The question was at which biaxial strain in the (0001) plane the volume per atom of CoAg3 (P-6m2) would come to 16.199 Å³, with a tolerance of 0.040 Å³. Calculations with MACE-MPA-0 in MACE were used to answer it. The available settings were -2, -1, 0, +1 and +2 %, and no runs were made at other values.

The first run, at 0 %, gave 16.395 Å³. The next setting followed from physics: stretching a crystal usually gives it more volume. As the value was too high, we ran -2 %, which gave 15.974 Å³. Drawing a straight line through the last two results gave about -0.9 % for the target. The run at -1 %, the nearest possible setting, gave 16.185 Å³. That result was close enough to 16.199 Å³, so the search stopped after three runs.